**Selection from crystals with the rock-salt structure by maximum zone-centre phonon frequency without LO shift**

Among 16 crystals with the rock-salt structure, one with a maximum zone-centre phonon frequency without LO shift of 149.99 cm⁻¹, within 20.00 cm⁻¹, was to be found. Candidates were calculated one at a time with PET-OMAD-S in UPET.

The candidates are listed below together with their mean atomic mass, known from before.

```
candidate  mean atomic mass (u)
ZrB                          51
LaTe                        133
NaF                          21
BaS                          85
ZrP                          61
AlN                          20
VC                           31
CsI                         130
LiH                           4
HfSi                        103
NaH                          12
BaO                          77
YSe                          84
RbH                          43
SrTe                        108
SnTe                        123
```

The candidates were chosen with the help of earlier results for crystals with the rock-salt structure, in which a higher mean atomic mass mostly goes together with a lower maximum zone-centre phonon frequency without LO shift. The first candidate taken was NaF, and its maximum zone-centre phonon frequency without LO shift came out as 236.60 cm⁻¹. Too high a result was obtained, and the next candidate, RbH, was picked for its higher mean atomic mass of 43 u. Its result is 404.59 cm⁻¹. For RbH, the result went the wrong way, which shows that the mean atomic mass does not decide everything. The search was continued from there. To bring the result down, HfSi was taken next, as its mean atomic mass of 103 u is higher. It gave 345.41 cm⁻¹. To bring the result down, LaTe was taken next, as its mean atomic mass of 133 u is higher. It gave 145.32 cm⁻¹. This crystal is therefore the one that was looked for, and the search was ended there.